# Adjusting biaxial strain in the (111) plane to reach a target band gap in NaBr (rock salt)

The aim is to find the biaxial strain in the (111) plane that brings the band gap of NaBr (rock salt) to 3.878 eV, to within 0.006 eV. Each run is a calculation with PBEsol in FLEUR MaX-R8.1. Structural relaxation was done beforehand with PBE, a different method from that of the calculations themselves. Calculations are available only at -1.5, -0.75, 0, +0.75 and +1.5 %.

A first run at 0 % yields 3.937 eV. As the value exceeds the target and the direction is not yet known, the next run is at -0.75 %. It gives 3.941 eV. The last step went the wrong way, so the next run is at +1.5 %, on the other side. It gives 3.821 eV. Drawing a straight line through the last two results puts the target near +0.43 %. The run is made at +0.75 %, the nearest available setting, and gives 3.879 eV. This meets the target of 3.878 eV within the tolerance, which ends the search.